### Finding the biaxial strain in the (110) plane that gives W (bcc) a chosen volume per atom

This part searches for a value of the biaxial strain in the (110) plane that brings the volume per atom of W (bcc) to 16.243 Å³. Results within 0.030 Å³ count as a match. The method is r2SCAN, and the program is the unnamed code. The set of possible settings is 0, +0.75, +1.5 and +2.25 %, and no others can be run.

At +2.25 %, the first run gives 16.320 Å³. So far the result is too high. Since stretching a crystal usually gives it more volume, the next setting should be +1.5 %. The run with +1.5 % gives 16.173 Å³. The settings +1.5 % and +2.25 % are neighbours. The target of 16.243 Å³ lies between their results. Neither result is within the tolerance. The closest one is +1.5 %, with 16.173 Å³. A straight line between the two results reaches the target at about +1.86 %.